We are looking for a crystal among 8 crystals that contain copper whose longitudinal speed of sound is 7.1 km/s to within 0.1 km/s. The longitudinal speed of sound is calculated for one candidate after another, using HSE06 in the unnamed code.

The table below gives the known mean atomic mass of each candidate.

\begin{tabular}{lrr}
\hline
candidate & structure & mean atomic mass (u) \\
\hline
Al3CuP2Te2 & P-4m2 & 57.7 \\
ScCu & CsCl type & 54.3 \\
La2CuPd & P4/mmm & 111.9 \\
Al3CuP2Se2 & P-4m2 & 45.5 \\
CuAg & WC type & 85.7 \\
CuBiO2 & R-3m & 76.1 \\
Al3CuP2S2 & P-4m2 & 33.8 \\
ZnGa2CdCu2S6 & P1 & 53.1 \\
\hline
\end{tabular}

A useful guide here comes from earlier results for crystals that contain copper. In these, a higher mean atomic mass is mostly found together with a lower longitudinal speed of sound, and we chose candidates accordingly.

First we calculate Al3CuP2Te2, which gives 5.4 km/s. The result is below the target. Following the rule of thumb, we turn to a lower mean atomic mass and try Al3CuP2Se2 (45.5 u), which gives 6.0 km/s. We need to bring the value up, so the next crystal should have a lower mean atomic mass. We pick Al3CuP2S2 (33.8 u) and get 7.0 km/s. With 7.0 km/s, Al3CuP2S2 is a crystal that meets the target. That took three runs.